Target volume per atom of GaInN2 (R-3m): scan in pressure

This section finds the pressure giving GaInN2 (R-3m) a volume per atom of 10.27 Å³, within 0.04 Å³, using PBEsol calculations in the unnamed plane-wave code. The permitted settings are 0, 4, 8 and 16 GPa. No other values can be requested.

At 0 GPa, the first calculation yields 10.96 Å³. 8 GPa is chosen next. The value so far is too high, and pressure lowers the volume per atom. The run with 8 GPa gives 10.57 Å³. A linear estimate based on the last two runs gives 14.2 GPa. The closest available setting is 16 GPa. It yields 10.24 Å³. This value meets the target within the tolerance, and the search is finished after three runs.